# Finding the strain along [010] under uniaxial stress at which HfTaSi (Amm2) reaches a chosen density

Calculations with CHGNet 0.3.0 in the chgnet package are used to find out which strain along [010] under uniaxial stress brings the density of HfTaSi (Amm2) to 12.244 g/cm³, to within 0.005 g/cm³. No settings other than -3, -1.5, 0, +1.5 and +3 % can be used in the calculations.

The value at 0 %, the first setting tried, is 12.263 g/cm³. At this stage the value is too high. Since stretching a crystal usually lowers its density, the search moved to +3 %, and the calculation there gave 12.216 g/cm³. A straight line through the last two runs reaches the target at about +1.2 %. The nearest setting available is +1.5 %, which gives 12.242 g/cm³. This is within the tolerance of the target, so the search ends here.